Finding the biaxial strain in the (0001) plane that gives MgTe (wurtzite) a target maximum zone-centre phonon frequency without LO shift

The target is a maximum zone-centre phonon frequency without LO shift of 259 cm⁻¹ for MgTe (wurtzite), with a tolerance of 1 cm⁻¹. We vary the biaxial strain in the (0001) plane and compute each setting with PBE in Quantum ESPRESSO. Runs are possible only at -1, -0.5, 0, +0.5 and +1 %, and the search therefore stays within this set.

At +1 %, the first calculation yields 249 cm⁻¹. The value from the first run is too low. That run used an extreme setting, so the search moves to the one side left open and tries +0.5 %. The result is 251 cm⁻¹. A linear estimate from the last two runs places the target near -1.50 %. We run at -1 %, the closest setting available, and obtain 259 cm⁻¹. With this result inside the tolerance around the target of 259 cm⁻¹, the search concludes after three runs.

All runs from this protocol appear below, in the order we carry them out.

| strain (%) | max. phonon at Γ, no LO shift (cm⁻¹) |
|---|---|
| 1 | 249 |
| 0.5 | 251 |
| -1 | 259 |